At which strain along [010] under uniaxial stress does the volume per atom of LaYNb2O8 (C2) reach 13.368 Å³, within 0.007 Å³? Calculations with PBE in the unnamed code should answer this. The available settings are -1.5, -1, -0.5 and 0 %, and no others.

The search begins at −0.5 %, with a result of 13.414 Å³. We are too high at the moment. Since stretching a crystal usually gives it more volume, −1 % is the sensible next step. It comes out at 13.370 Å³. This meets the target, and we stop.